The task is to find a crystal with a volume per atom of 14.83 Å³, within 0.20 Å³, among 8 crystals that contain titanium. Each candidate is calculated separately with AM05 in VASP.

The candidates and their known mean atomic masses appear in the table.

```
candidate,mean atomic mass (u)
Sr2ZrTiO6 (Pmm2),41.03
Ti4C3N (R-3m),30.19
Sr2TiSnO6 (I4/m),43.78
Mg2TiO4 (P4_122),22.92
Zr2TiGeO8 (I-4),35.91
TiPt (CsCl type),121.47
TiNbAsC (P4/mmm),56.93
TiS2 (Fd-3m),37.33
```

Among crystals that contain titanium, a higher mean atomic mass has mostly gone with a larger volume per atom in earlier results. The search uses this to choose among the candidates.

The search starts with Sr2ZrTiO6. The result is 13.23 Å³. Too low a result points to a crystal with a higher mean atomic mass. The choice is TiNbAsC, with 56.93 u. It yields 13.83 Å³. This is too low, so a crystal with a higher mean atomic mass comes next. It is TiPt, with a mean atomic mass of 121.47 u, and it gives 15.41 Å³. The search ends without a match. On the results so far and the rule that guided the search, the wanted crystal should have a mean atomic mass between 56.93 u and 121.47 u. None of the untried candidates lies in that range. The closest result was that of TiPt, at 15.41 Å³.